### Minimum direct gap among crystals of space group Immm

The question here is which of 10 crystals of space group Immm reaches a minimum direct gap of 0.7 eV, give or take 0.1 eV. We calculated the minimum direct gap one candidate at a time, using PBEsol in the unnamed code.

The table below lists the formation energy of each candidate, taken from earlier calculations.

| candidate | formation energy (eV/atom) |
|---|---|
| Lu2Se3 | -1.785 |
| Sc4GaN5 | -1.653 |
| NaLiCu2Se2 | -0.469 |
| Mg4ZnO5 | -2.490 |
| Sc3Al2N5 | -1.708 |
| Hf2TiO6 | -3.263 |
| Zr4HfO10 | -3.480 |
| Zr3SnO8 | -3.001 |
| Al3In2N5 | -0.539 |
| Hf3SiO8 | -3.224 |

Earlier results for crystals of space group Immm show that those with a higher formation energy mostly have a smaller minimum direct gap. We used this to guide which candidate to try.

First we calculated Hf2TiO6: 1.7 eV. This is higher than we want, so we went to Lu2Se3, whose formation energy of -1.785 eV/atom is higher. We get 1.6 eV. Since this is too high, the next candidate should have a higher formation energy. We chose Al3In2N5 (-0.539 eV/atom) and got 2.1 eV. The result for Al3In2N5 is further from the target than before, which the rule of thumb did not predict. The formation energy is only part of the story, and the search goes on. Because the result is too high, NaLiCu2Se2 is calculated next. Its formation energy of -0.469 eV/atom is higher, and it yields 0.8 eV. This matches 0.7 eV within the tolerance, so the search is over.